# The elastic constant C44 of elemental crystals and a search for a chosen value

I tried to identify which of 11 elemental crystals has an elastic constant C44 matching 12.12 GPa within 3.00 GPa. For this I ran optB88-vdW calculations in CP2K, one candidate at a time.

For each candidate, the volume per atom is known from earlier calculations, as shown in the following table.

| candidate | volume per atom (Å³) |
|---|---|
| Ta (bcc) | 18.2 |
| Ba (bcc) | 61.8 |
| Au (fcc) | 17.9 |
| Mo (bcc) | 15.8 |
| K (bcc) | 72.2 |
| Re (fcc) | 15.0 |
| Te (P3_121) | 35.8 |
| Li (bcc) | 20.2 |
| Ge (P6_3/mmc) | 24.2 |
| Sn (P6_3/mmc) | 37.5 |
| Si (P6_3/mmc) | 20.4 |

Among elemental crystals, a larger volume per atom mostly goes with a lower elastic constant C44, according to earlier results. This helped me decide which candidate to try. I started with Te, which gave 30.41 GPa. This was too high, so I chose a crystal with a larger volume per atom next: Sn, whose volume per atom is 37.5 Å³. It gave 17.36 GPa. The value was too high. I therefore picked Ba, with a larger volume per atom of 61.8 Å³, and got 10.18 GPa. This crystal is the one I was looking for, so the search ended there.